# Finding the pressure that gives MoSi2 (I4/mmm) a chosen Drude plasma energy

At what pressure does the Drude plasma energy of MoSi2 (I4/mmm) reach 2.45 eV, to within 0.01 eV? We answer this with calculations using PBEsol in the unnamed plane-wave code. The runs are restricted to 0, 3, 6, 9 and 12 GPa, and no other settings can be used.

We start at 0 GPa, which gives 2.41 eV. At the extreme setting the value is too low. With no setting further out to try, the search has to continue on the opposite side, and 6 GPa is the next candidate. Its result is 2.50 eV.

From a straight line through the two most recent points, the target lies near 2.7 GPa. At 3 GPa, the nearest available setting, the result is 2.45 eV. As this falls within the tolerance, we stop the search, having made three runs in total.